# Screening crystals of space group Cmmm by volume per atom

The search covers 14 crystals of space group Cmmm. Target: a volume per atom of 9.67 Å³, within 0.80 Å³. Each candidate is calculated in turn, with PBE in the unnamed code. The mean atomic mass of all candidates is already at hand:

| candidate | mean atomic mass (u) |
|---|---|
| Bi2Se3 | 131 |
| In2Se3 | 93 |
| Be7S | 12 |
| Zn3S4 | 46 |
| Co2Si | 49 |
| HfN | 96 |
| Ti3SnO8 | 33 |
| Ta5W | 181 |
| Pd3F7 | 45 |
| Se | 79 |
| SnBi2O | 138 |
| RbSi8 | 34 |
| ZrTi3O8 | 30 |
| Mo5Si2 | 77 |

For crystals of space group Cmmm, mean atomic mass and volume per atom tend to rise together. Earlier results show a higher mean atomic mass mostly paired with a larger volume per atom. This steers the choice.

1. The search starts with Co2Si. The result is 14.97 Å³.
2. Too high. ZrTi3O8, with a lower mean atomic mass of 30 u, comes next. It yields 11.24 Å³.
3. A straight line through the last two results points to a mean atomic mass of roughly 22 u. Among those left, Be7S is nearest with 12 u. Its result is 9.58 Å³.

This crystal meets the target of 9.67 Å³. The search stops.